**Selection of a crystal with a prescribed substitution energy from tellurium-doped crystals**

The aim is to identify, among 11 tellurium-doped crystals, a crystal whose substitution energy is 3.3 eV to within 0.3 eV. Candidates are calculated one after another with r2SCAN+rVV10 using the unnamed code. For reference, the distances to the site's neighbours of the candidates, taken from earlier calculations, are as follows.

| candidate | crystal structure | defect | mean distance to neighbours (Å) |
|---|---|---|---|
| Sn | diamond | Te-doped, cell of 32 atoms | 2.99 |
| PbTiO3 | P4mm | Te-doped, cell of 40 atoms | 2.49 |
| SiC | P3m1 | Te-doped, cell of 40 atoms | 2.13 |
| ZnS | zinc blende | Te-doped, cell of 32 atoms | 2.77 |
| SrHBr | P4/nmm | Te-doped, cell of 48 atoms | 3.25 |
| GaN | wurtzite | Te-doped, cell of 36 atoms | 2.25 |
| GaCuSe2 | I-42d | Te-doped, cell of 32 atoms | 2.83 |
| CaF2 | fluorite | Te-doped, cell of 24 atoms | 2.53 |
| ScZrAgSe4 | Imma | Te-doped, cell of 56 atoms | 2.84 |
| GaP | zinc blende | Te-doped, cell of 54 atoms | 2.63 |
| Ga3Se2S | P3m1 | Te-doped, cell of 36 atoms | 2.61 |

For tellurium-doped crystals, earlier results indicate that distance to the site's neighbours and substitution energy mostly move in opposite directions. Candidates with a larger distance to the site's neighbours are therefore expected to have a lower substitution energy. Calculated first, Te-doped ZnS has a substitution energy of 4.2 eV. To bring the result down, a crystal with a larger distance to the site's neighbours is chosen, namely Te-doped ScZrAgSe4 at 2.84 Å, and it yields 0.9 eV. A linear estimate from the last two results places the target near a distance to the site's neighbours of 2.79 Å. The closest remaining candidate is Te-doped GaCuSe2, at 2.83 Å, which yields 3.3 eV. Te-doped GaCuSe2 gives 3.3 eV, which meets the target of 3.3 eV, after three runs.